**Determination of the biaxial strain in the (0001) plane at which SnPbP2 (R3m) reaches a specified mean nearest-neighbour distance**

This entry records the search for the biaxial strain in the (0001) plane at which the mean nearest-neighbour distance of SnPbP2 (R3m) reaches 2.565 Å, within 0.002 Å. Each run is an LDA calculation performed in SIESTA. Calculations are available only at the following settings: 0, +1.5, +3 and +4.5 %.

The search begins at 0 %, where the result is 2.554 Å. So far the result is too low. It is known that stretching a crystal usually moves its atoms apart. The search therefore moves to +3 %, which yields 2.574 Å. Linear estimation from the two latest results suggests a setting of about +1.7 %. The nearest one available, +1.5 %, returns 2.564 Å. This value meets the target of 2.565 Å within the tolerance, which concludes the search.